Calculations with PBE in VASP 6.6.1 are used to find, among 10 crystals of space group P4/mmm, one whose formation energy equals -0.658 eV/atom within 0.100 eV/atom. One candidate is calculated at a time. Listed below is the mean atomic mass of each candidate, which is known beforehand.

```
candidate,mean atomic mass (u)
Ba2VSbO6,54
Rb2CaSnBr6,81
Ti4NiIr5,121
Au6PdPt,185
Ba2NbInO6,58
BaMgF4,40
AlH2F,12
BaAl4Si3,41
InFePt2,140
BaPd2Bi2,154
```

The choice of candidate is guided by earlier results for crystals of space group P4/mmm: where the mean atomic mass is higher, the formation energy is mostly higher as well. Calculated first, BaMgF4 has a formation energy of -3.462 eV/atom. This result is too low. A crystal with a higher mean atomic mass is therefore next. This is Au6PdPt, with a mean atomic mass of 185 u. It gives -0.020 eV/atom. The straight line through the two most recent results reaches the target at a mean atomic mass of about 158 u. BaPd2Bi2, whose mean atomic mass of 154 u is nearest, yields -0.505 eV/atom. On a straight line through the last two points, the target corresponds to a mean atomic mass of approximately 144 u. The nearest remaining crystal, InFePt2 (140 u), gives -0.241 eV/atom. The result for InFePt2 does not follow the rule of thumb and lies further from the target. The mean atomic mass alone is thus an incomplete guide. As the result exceeds the target, the next candidate should have a lower mean atomic mass. Ti4NiIr5, with 121 u, yields -0.702 eV/atom. This crystal is the one that was sought, and the search ends here.